This section determines, by PBE calculations in Quantum ESPRESSO, the strain along [110] under uniaxial stress that brings the density of Ba2ZrO4 (I4/mmm) to 5.85 g/cm³ with a tolerance of 0.01 g/cm³. Runs may be carried out at -3, -1.5, 0, +1.5 and +3 %, and at no other settings.

Run one is made at 0 % and gives 5.89 g/cm³. It is known that stretching a crystal usually lowers its density. With the present value too high, the search therefore moves to +3 %, which returns 5.81 g/cm³.

A straight line through the last two runs reaches the target at about +1.5 %. The nearest available setting is +1.5 %, which gives 5.85 g/cm³. This is within tolerance of the target, so the search ends here.